## Searching among crystals of space group P1 for a given band gap

One at a time, candidates from 13 crystals of space group P1 are calculated with PBEsol in VASP 6.6.1, until one shows a band gap of 2.98 eV within 0.10 eV.

The following values of volume per atom come from earlier calculations on the candidates.

```
candidate       volume per atom (Å³)
Al4Cu4TeSe3S4                  20.25
Al5SbAs2P2                     22.99
KNaGa2O4                       11.37
Cd2GeSnAsP3                    24.29
Cd4Si3GeAs4P4                  22.61
Ta2SbAsO8                      13.01
Pd4Te3Se4S                     20.74
ZnHgSnSeS3                     24.52
Mg3ZnSi2Ge2O12                 10.60
Al3Ga5N8                       11.02
Ga5SbAs2N2                     18.14
GaIn5As2P4                     25.29
MgZn3Si2Ge2N8                  10.89
```

Among crystals of space group P1, a larger volume per atom has mostly gone with a smaller band gap in earlier results, and the search uses this as a guide.

The first candidate is Cd2GeSnAsP3, with a band gap of 0.34 eV.

The value falls short of the target. Next is MgZn3Si2Ge2N8, which has a smaller volume per atom (10.89 Å³), and it gives 2.81 eV.

Since the value is too low, the search turns to a smaller volume per atom, choosing Mg3ZnSi2Ge2O12 (10.60 Å³). It gives 3.00 eV.

Since the value is within the tolerance, this crystal is the answer, and no further crystals need to be checked.